For NiPtRu2 (P4mm), the biaxial strain in the (001) plane is sought at which the Fermi velocity comes to 3.90 ×10⁵ m/s within 0.02 ×10⁵ m/s. The runs use PBE in VASP. Calculations are available only at the following settings: -2.4, -1.2, 0, +1.2 and +2.4 %.

Starting at 0 %, the value comes out as 3.67 ×10⁵ m/s.

The value is too low. With only one run the direction is unknown, so a second run follows at -2.4 %, giving 3.89 ×10⁵ m/s.

The result meets the target of 3.90 ×10⁵ m/s within the tolerance, so no further run is needed. The search took two runs.